For SrO (rock salt), the share of Sr replaced by Ca is sought at which the band gap equals 3.264 eV within 0.009 eV. The search uses WC as implemented in FLEUR. The crystal structures were relaxed beforehand with r2SCAN, a different method from the one used for the values here. Calculations can be run only at the following settings: 0, 25, 50, 75 and 100 %.

The first run, at 100 %, gives 3.559 eV. The first run was made at one end of the range of settings, and its value came out too high. Only settings on one side of it therefore remain, so 75 % was run next, giving 3.285 eV. The step helped but fell short, and so 25 %, beyond it, is tried next. It gives 3.236 eV. The last two points, joined by a straight line, meet the target at around 54 %. Taking the nearest available setting, 50 %, the result is 3.259 eV. With this the target of 3.264 eV is met to within tolerance, and no further runs are needed.

All runs discussed in this section are collected in the table below, in chronological order.

```
share replaced (%)  band gap (eV)
100                         3.559
75                          3.285
25                          3.236
50                          3.259
```